We ask what biaxial strain in the (10-10) plane brings the volume per atom of WMoN2 (P3m1) to 9.772 Å³, allowing a deviation of 0.008 Å³. The answer is sought through calculations with PET-OMAD-S in UPET. At our disposal are runs at the settings -1.5, -1, -0.5 and 0 % and at no others, and it is within this set that the answer has to be found.

At 0 %, the starting point, the result is 9.934 Å³. It is known that stretching a crystal usually gives it more volume. With the current value too high, this fixes the side on which the search must continue, and the run with -1 % returned 9.825 Å³. A straight line through the last two runs reaches the target at about -1.49 %. The nearest available setting is -1.5 %, which gives 9.772 Å³. That is close enough to 9.772 Å³, so no further run is needed.